The aim is to find a crystal among 13 indium-doped crystals whose change in volume per atom is 1.084 %, accurate to 0.100 %. Candidates are run one at a time with HSE06 in the unnamed plane-wave code. We already have the distances to the site's neighbours of all the candidates from earlier work:

```
candidate   crystal structure                      defect  mean distance to neighbours (Å)
Zn2AlCuTe4              I-42m  In-doped, cell of 40 atoms                           2.7887
Al4C3                    R-3m  In-doped, cell of 63 atoms                           2.0602
IrSn2                fluorite  In-doped, cell of 24 atoms                           2.7871
TiS2                 I4_1/amd  In-doped, cell of 24 atoms                           2.6026
MgAg2SnTe4              I-42m  In-doped, cell of 40 atoms                           2.8439
CuSn2Sb3                   Cc  In-doped, cell of 36 atoms                           2.8304
HgSe              zinc blende  In-doped, cell of 32 atoms                           2.6373
MgPb5Se4S2               C2/m  In-doped, cell of 48 atoms                           3.0135
SrLu2O4                  Cmcm  In-doped, cell of 28 atoms                           2.6293
Cu2ZnSnSe4              I-42m  In-doped, cell of 40 atoms                           2.6054
ZnCu2SiS4              Pmn2_1  In-doped, cell of 32 atoms                           2.6447
SiS2                    I-42d  In-doped, cell of 48 atoms                           2.4498
BaSi2                  P4_332  In-doped, cell of 24 atoms                           2.6394
```

For indium-doped crystals, previous results suggest that the change in volume per atom is usually smaller when the distance to the site's neighbours is larger. This steers the search.

Starting with In-doped BaSi2, the result is 2.564 %.

Since the value is too high, a crystal with a larger distance to the site's neighbours comes next. That is In-doped MgAg2SnTe4, at 2.8439 Å, and it yields 0.784 %.

From a straight line through the last two results, the distance to the site's neighbours we want is about 2.8094 Å. The nearest remaining candidate is In-doped Zn2AlCuTe4 (2.7887 Å), giving 1.022 %.

That makes this the crystal we were after, and the search is complete.